The task is to find an electron affinity of 3.559 eV, within 0.080 eV, among 13 films that contain cadmium. Candidates are calculated one at a time using LDA in SIESTA 5.4.2. Known values of the band gap, from earlier calculations, are as follows:

\begin{tabular}{lrrr}
\hline
candidate & crystal structure & film & band gap (eV) \\
\hline
CdHgS2(11-20) & R3m & 6.2 Å & 1.5 \\
Cd2TeS(110) & – & 9 Å, S at the surface & 1.1 \\
ScInCdO4(11-20) & R3m & 8.5 Å & 1.6 \\
Mg2ZnCdO4(001) & – & 12 Å, Cd at the surface & 0.6 \\
MgCdTe2(11-20) & P3m1 & 4.6 Å & 2.8 \\
Cd3Br4F2(100) & I4/mmm & 11.9 Å & 1.8 \\
Zn2CdSe3(11-20) & P3m1 & 4.0 Å & 2.5 \\
Cd2SnO4(010) & Pbam & 14.9 Å & 0.6 \\
Zn2CdHg3Te6(010) & Cm & 6.7 Å & 1.9 \\
CdS(110) & zinc blende & 18.5 Å & 1.5 \\
Mg4CdO5(010) & Immm & 6.5 Å & 2.4 \\
CdSnAs2(11-20) & R-3m & 4.0 Å & 1.0 \\
CdTe(110) & – & 9 Å, Te at the surface & 1.6 \\
\hline
\end{tabular}

For films that contain cadmium, earlier results link a larger band gap to a smaller electron affinity in most cases. Candidates are picked with this in mind. The first result, for CdSnAs2(11-20), is 4.107 eV. This is too high, so the next candidate has a larger band gap: CdHgS2(11-20), with 1.5 eV. It gives 4.188 eV. With CdHgS2(11-20), the result moved away from the target despite its band gap. The band gap is therefore not all that counts, and we continue. Since the value is above the target, we turn to Cd3Br4F2(100), with a larger band gap of 1.8 eV. It returns 5.107 eV. The result for Cd3Br4F2(100) moved away from the target, against the rule of thumb, so the band gap is not all that counts. The search continues. To bring the value down, the next candidate has a larger band gap. This is MgCdTe2(11-20) at 2.8 eV, giving 3.178 eV. A straight line through the last two results puts the target at a band gap of about 2.6 eV. Of the remaining candidates, Zn2CdSe3(11-20) comes nearest (2.5 eV), and it gives 3.548 eV. This is within the tolerance, so this crystal is the one sought.